## Finding the pressure at which CuPt (P4/mmm) reaches the wanted lattice parameter a

At what pressure does CuPt (P4/mmm) reach a lattice parameter a of 2.7286 Å, to within 0.0010 Å? I run WC calculations in Quantum ESPRESSO to answer that. I can run the calculations at 0, 3, 6, 9 and 12 GPa and at no other settings.

Starting at 0 GPa, I get a value of 2.7360 Å. So far the value comes out too high. I choose 3 GPa next because pressure usually shortens the lattice parameters, and it gives 2.7283 Å. This meets the target 2.7286 Å within the tolerance, so no further runs are needed.